Finding the share of Li replaced by Mg that gives Li (bcc) the wanted volume per atom

The question addressed here is at which share of Li replaced by Mg the volume per atom of Li (bcc) reaches 21.0 Å³, within 0.2 Å³, and calculations with SIESTA at the PBE level are used to answer it. Calculations are available only at 0, 12.5, 62.5, 87.5 and 100 %, so the answer has to be drawn from these settings.

The opening run is made at 0 % and returns 19.8 Å³. A value that is too low at the very end of the range leaves only the settings on one side to be tried, and the search accordingly moved to 12.5 %, where the result was 20.0 Å³. Moving in the right direction without yet reaching the target, the search proceeds to 62.5 %, where the result is 20.9 Å³. Since this meets the target of 21.0 Å³ within the tolerance, the search ended here, having required three runs in all.